We look for the biaxial strain in the (10-10) plane that brings the band gap of InSe (R3m) to 1.38 eV (tolerance 0.01 eV), calculating with G0W0@r2SCAN in VASP. Before the calculations, each structure was relaxed with HSE06+D3. The choice is limited to -2.4, -1.2, 0, +1.2 and +2.4 %. Settings in between can't be run.

A first run at 0 % comes out at 1.42 eV. That is too high. One run alone does not tell which way to go, so the next is at +2.4 %. It gives 1.45 eV.

A linear estimate from the last two points puts the target near −3.2 %. We run the closest available setting, −2.4 %, and get 1.34 eV. Going by a straight line through the last two results, the target should be near −0.7 %. At −1.2 %, the nearest setting, we get 1.38 eV. Good enough. The search is finished.

All runs described above, in the order they were made:

| strain (%) | band gap (eV) |
|---|---|
| 0 | 1.42 |
| 2.4 | 1.45 |
| −2.4 | 1.34 |
| −1.2 | 1.38 |